**Search over the biaxial strain in the (001) plane for a target mean nearest-neighbour distance of In5AsP4 (I-4m2)**

The question addressed here was at which biaxial strain in the (001) plane the mean nearest-neighbour distance of In5AsP4 (I-4m2) would equal 2.580 Å to within 0.001 Å. It was answered with r2SCAN calculations in VASP 6.6.1. The grid of settings comprised -1.5, -0.75, 0, +0.75 and +1.5 % only.

The search began at 0 %, where the value was 2.568 Å. The value obtained so far was too low. Since stretching a crystal usually moves its atoms apart, the next run used +1.5 %, which gave 2.580 Å. The value was within the tolerance, and the search was complete after two runs.